Crystals that contain potassium with a given density

This entry searches 15 crystals that contain potassium for a density of 3.042 g/cm³ within 0.100 g/cm³. Each candidate is calculated in turn with PBE in VASP 6.6.1. For every candidate the mean atomic mass is available beforehand:

```json
[
  {"candidate": "KC (Immm)", "mean atomic mass (u)": 26},
  {"candidate": "KC (rock salt)", "mean atomic mass (u)": 26},
  {"candidate": "KZrF4 (Cmmm)", "mean atomic mass (u)": 34},
  {"candidate": "KTaO2 (P-4m2)", "mean atomic mass (u)": 63},
  {"candidate": "K3ScSi (Pm-3m)", "mean atomic mass (u)": 38},
  {"candidate": "KHfO2 (Cmc2_1)", "mean atomic mass (u)": 62},
  {"candidate": "K2Pt (antifluorite)", "mean atomic mass (u)": 91},
  {"candidate": "KF (P4/mmm)", "mean atomic mass (u)": 29},
  {"candidate": "KTe2Cl (P6/mmm)", "mean atomic mass (u)": 82},
  {"candidate": "KSi3I (P4mm)", "mean atomic mass (u)": 50},
  {"candidate": "KTaO3 (P6/mmm)", "mean atomic mass (u)": 54},
  {"candidate": "K3HF4 (Pmmm)", "mean atomic mass (u)": 24},
  {"candidate": "K3Te2 (R-3c)", "mean atomic mass (u)": 74},
  {"candidate": "K2FeO3 (P6/mmm)", "mean atomic mass (u)": 30},
  {"candidate": "KLiF2 (R-3m)", "mean atomic mass (u)": 21}
]
```

Earlier results for crystals that contain potassium show that those with a higher mean atomic mass mostly have a higher density. This trend guides the choice of candidates, and it applies only to crystals that contain potassium.

First candidate: K2FeO3, giving 2.366 g/cm³. Too low: the search moves to a higher mean atomic mass, choosing K3ScSi (38 u). The result is 0.979 g/cm³. Contrary to the rule of thumb, K3ScSi moves the result away from the target, which shows that the mean atomic mass is not the only factor. The search continues. The next candidate, K3Te2, has a higher mean atomic mass of 74 u and gives 2.951 g/cm³. The search stops here, since this crystal meets the target. Total: three runs.